### Finding a crystal with a set band gap among crystals of space group Pna2_1 that contain nitrogen

This search covers 9 crystals of space group Pna2_1 that contain nitrogen. It looks for a band gap of 4.0 eV, within 0.1 eV. Each run is a PBEsol calculation in Quantum ESPRESSO for a single candidate. Earlier calculations give the volume per atom for every candidate. The table lists them.

| candidate | volume per atom (Å³) |
|---|---|
| Zn2NCl | 16.25 |
| ZnSnN2 | 13.40 |
| MgSnN2 | 13.94 |
| MgGeN2 | 11.80 |
| GaInN2 | 13.29 |
| ScInN2 | 14.76 |
| BeSiN2 | 8.35 |
| ZnSiN2 | 10.26 |
| ScGaN2 | 12.63 |

Among crystals of space group Pna2_1 that contain nitrogen, a larger volume per atom mostly goes with a smaller band gap. Earlier results show this. The search uses it as a guide.

The first candidate is MgGeN2. Its band gap comes out as 2.8 eV. The result falls short. The search moves to a smaller volume per atom. The candidate is ZnSiN2, at 10.26 Å³. The result is 3.4 eV. A linear estimate from the last two results gives a volume per atom of about 8.72 Å³. The closest remaining candidate is BeSiN2, with 8.35 Å³. Its result is 5.0 eV. Outcome: no crystal found. Range expected for the volume per atom: 8.35 Å³ to 10.26 Å³. This range follows from the results so far and the search rule. No untried candidate lies within it. Closest result: 3.4 eV, obtained for ZnSiN2. Runs made in total: three runs.